ZrHfSe4 (I-4m2): strain along [001] under uniaxial stress required for a target transverse strain

Aim: find the strain along [001] under uniaxial stress at which ZrHfSe4 (I-4m2) has a transverse strain of -0.18 %, within 0.02 %. Calculations with PBEsol in GPAW. The calculations can be done at -3, -1.5, +1.5 and +3 % and at no other settings.

At +1.5 % the first run gives -0.09 %. With the value too high, +3 % is taken next, since a crystal that is stretched in one direction usually shrinks across it. Obtained: -0.18 %. That meets the target -0.18 % within tolerance. Search stopped after two runs.